Finding the pressure that gives NiRu3 (Immm) the wanted lattice parameter a

At which pressure does the lattice parameter a of NiRu3 (Immm) reach 2.7446 Å, within 0.0005 Å? I ran PBEsol calculations in VASP 6.6.1 to find out. For this check, the available settings are 0, 1.5, 3 and 4.5 GPa, so the answer has to come from one of those.

Starting point 0 GPa, result 2.7512 Å. Pressure usually shortens the lattice parameters. Given that the value is too high, 3 GPa is the sensible next setting, and it gives 2.7445 Å. That is within the tolerance, so the search stops here.